Our question concerns SnSiO4 (Pmn2_1): which biaxial strain in the (001) plane yields a band gap of 1.528 eV within 0.009 eV? We proceed by running vdW-DF-C09 calculations in SIESTA 5.4.2. Calculations are available only at -1, -0.5, 0, +0.5 and +1 %, so the answer has to be one of these settings.

We begin at 0 % and obtain 1.622 eV.

This is too high, and a single run does not tell us which way to move, so a second run is made at +0.5 %. It gives 1.581 eV.

From a straight line through the two latest points, the target should lie at roughly +1.15 %. A run at +1 %, the nearest setting to this, yields 1.532 eV.

This is within the tolerance, so the search ends here.